## Picking a crystal by volume per atom among crystals that contain aluminium

In this exercise, the volume per atom of 14 crystals that contain aluminium is calculated one at a time with PBEsol in VASP 6.6.1 until one comes within 0.40 Å³ of 13.70 Å³.

The following table gives the mean atomic mass, which is known in advance for all candidates:

```
candidate	mean atomic mass (u)
Al3NiIrRu (P4mm)	72.15
Al7Cu (Pmmm)	31.55
Ti3NbAl4 (P4/mmm)	43.05
Sc3AlGa2N6 (C2/m)	32.11
Al5Ga2InAs2N6 (Imm2)	38.94
Al3InN4 (R-3m)	31.47
Zr3Al (P6_3/mmc)	75.16
LuAl2BiO6 (P4/mmm)	53.39
AlGaBAs3 (P3m1)	55.38
ZnAlInO4 (Imma)	38.74
HfNbAl6 (Cmmm)	54.16
AlGaO3 (Pmn2_1)	28.94
AlN (zinc blende)	20.49
Al2InSb2As (Imm2)	81.20
```

For crystals that contain aluminium, the mean atomic mass and the volume per atom mostly rise together in earlier results, with a higher mean atomic mass going with a larger volume per atom. The choice below follows this.

The first candidate is HfNbAl6, with a volume per atom of 16.27 Å³. That is too high, so the next candidate should have a lower mean atomic mass: Ti3NbAl4, with 43.05 u. It gives 15.89 Å³. Too high. A lower mean atomic mass is needed, so Sc3AlGa2N6 (32.11 u) is next, giving 10.21 Å³. Drawing a straight line through the last two results gives a mean atomic mass of about 38.83 u. The closest remaining candidate is ZnAlInO4, at 38.74 u, which gives 11.10 Å³. Too low. A higher mean atomic mass is needed, so Al5Ga2InAs2N6 (38.94 u) is next, giving 13.79 Å³. The search among the candidates therefore ends with this crystal, whose result lies within the tolerance.